Which share of In replaced by Al gives GaIn4As5 (Cm) a density of 4.496 g/cm³, within 0.080 g/cm³? Runs with PBEsol in VASP are carried out until this is settled. Calculations can be carried out only at the following settings: 0, 37.5, 62.5, 75 and 100 %.

The first run, at 37.5 %, gives 5.049 g/cm³. Too high so far. To find out which way the value moves, we try 62.5 % and obtain 4.661 g/cm³. From the last two runs, a linear estimate gives about 73 %. The next run is made at 75 %, the setting closest to it, with the result 4.459 g/cm³. The result falls within the tolerance, and the search stops after three runs.